We want to know at which biaxial strain in the (001) plane the Fermi velocity of Rh (fcc) reaches 6.31 ×10⁵ m/s, within 0.01 ×10⁵ m/s. We answer this with PBEsol calculations in the unnamed plane-wave code. Runs are available at -3, -2, -1 and 0 % and at no other settings.

At 0 %, the starting point, the calculation yields 6.24 ×10⁵ m/s.

With the starting setting at the edge of what is available and its result below the target, the search can only proceed in one direction. It moves to -1 %, where the calculation returns 6.31 ×10⁵ m/s.

With this result inside the tolerance, we stop after two runs.